# Finding the pressure at which HfTi2NbSi4 (Pmmm) reaches a target lattice parameter b

The task is set for HfTi2NbSi4 (Pmmm). At which pressure does its lattice parameter b come to 4.4496 Å, within 0.0100 Å? Calculations with PET-OMAD-S in UPET are used to answer this. Available settings: 0, 2.5, 5 and 7.5 GPa. No other settings can be run.

First, 0 GPa is tried. It gives 4.4739 Å. 5 GPa is chosen next. The reason is that the current value is too high and pressure usually shortens the lattice parameters. The run at 5 GPa gives 4.3622 Å. The target lies between the results at 0 GPa and 5 GPa. So 2.5 GPa is tried next, between them. It gives 4.4135 Å. Between 0 GPa and 2.5 GPa, no further settings are available. The target of 4.4496 Å falls between their results, but neither is within the tolerance. The closer value, 4.4739 Å, is given by 0 GPa. By a straight line between the two results, the target would be reached at about 1.0 GPa.